We want a mean nearest-neighbour distance of 2.177 Å for Ba2ZrTiO6 (P4/mmm), within 0.001 Å. The setting to change is the strain along [001] under uniaxial stress. All runs are PBEsol calculations in the unnamed code. The available settings are 0, +1, +2 and +3 %. Runs at any other setting are not possible.

Our first calculation is at +1 %. It yields 2.172 Å.
From physics we know that stretching a crystal usually moves its atoms apart. The current value is too low, so we move to +2 %. The result is 2.177 Å.
This is close enough to 2.177 Å. The search ends after two runs.